In search of the right thickness of a film with (11-20) faces: the electron affinity of BeO (wurtzite)

At which thickness of a film with (11-20) faces does the electron affinity of BeO (wurtzite) reach 1.356 eV, within 0.006 eV? Calculations with PW91 in GPAW are used to answer this question. The crystal structures used here had previously been relaxed with PBEsol. Within this study, a crystal can be computed at 5.4, 8.1, 10.8 and 13.5 Å only.

A first calculation at 5.4 Å yields 1.536 eV. With the extreme setting of the first run giving too high a result, every remaining candidate lay on a single side of it. Of these, 10.8 Å was tried next, and the calculation returned 1.370 eV. Direction correct, distance too short: the next run goes on to 13.5 Å and gives 1.356 eV. With this result inside the tolerance, the search is complete after three runs.